# Search over biaxial strain in the (001) plane for the density of HfO2 (P4_2/nmc)

Task: find the biaxial strain in the (001) plane at which the density of HfO2 (P4_2/nmc) reaches 10.455 g/cm³, within 0.020 g/cm³. Calculations with SevenNet-0+D3(BJ) in SevenNet. Runs are available only at -0.75, 0, +0.75 and +1.5 %.

First run at +1.5 % gives 10.332 g/cm³. +0.75 % was chosen next because stretching a crystal usually lowers its density and the value so far is too low. It gives 10.452 g/cm³. This is within the tolerance around the target of 10.455 g/cm³, so the search ends here after two runs.